The aim here is to find the share of C replaced by Ge at which C (diamond) has a volume per atom of 16.46 Å³, give or take 0.90 Å³, using calculations with PBEsol in GPAW. The calculations can only be run at a fixed set of settings, however: 0, 25, 62.5, 75 and 100 %.

The first run, at 62.5 %, gives 14.41 Å³.
That is too low, and a single run does not show which way to go, so a second is made at 25 %. It gives 8.57 Å³.
A linear estimate from the last two runs points to roughly 76 %, so the next run is at 75 %, the nearest available, giving 16.95 Å³.
That is within the tolerance, so the search stops here.